### The formation energy of crystals of three elements: a search for a target value

There are 12 crystals of three elements to choose from. The aim is a formation energy of -0.838 eV/atom, within 0.090 eV/atom. Candidates are calculated one after the other with rSCAN in VASP.

The mean nearest-neighbour distance of each candidate is known from earlier calculations. The values are listed below.

```
candidate	structure	mean nearest-neighbour distance (Å)
Al2NiPt	Heusler	2.58
Cd3Ag2Sn	C2/m	2.99
NbMoN2	P6_3/mmc	2.17
In2TeS	Fmmm	2.83
Si4GeSn	I-4m2	2.42
Sn3PbTe4	Pm-3m	3.21
MgZnO2	R3m	1.96
Ga3SbAs2	P3m1	2.49
Ga4As3P	Amm2	2.41
SnSiO4	I-4	1.67
TaNbRu2	P4/mmm	2.71
Al3Sb2As	Cmcm	2.70
```

The choice is guided by a trend. For crystals of three elements, those with a larger mean nearest-neighbour distance mostly show a higher formation energy.

The search starts with Al3Sb2As, which gives -0.089 eV/atom. The value is too high. A smaller mean nearest-neighbour distance is called for, so Ga4As3P comes next (2.41 Å). The result is -0.470 eV/atom. A straight line through the last two results puts the target at a mean nearest-neighbour distance of about 2.13 Å. Of the remaining candidates, NbMoN2 comes nearest, at 2.17 Å. It gives -0.847 eV/atom. The search is complete after three runs. This is the crystal sought.